## Which biaxial strain in the (001) plane gives CsPbCl3 (cubic perovskite) the wanted band gap

The question for CsPbCl3 (cubic perovskite) is which biaxial strain in the (001) plane gives a band gap of 1.70 eV within 0.02 eV. Runs with PBEsol in CP2K 2026.2 settle it. Runs are possible only at -3, -2, -1 and 0 %, so the answer is limited to these settings.

Starting from 0 %, the calculation returns 1.84 eV. Run one was made at the edge of the available settings. Its value was too high, which leaves settings on one side only. Setting -1 % comes next and gives 1.70 eV. The result is close enough to 1.70 eV, and no further runs are needed.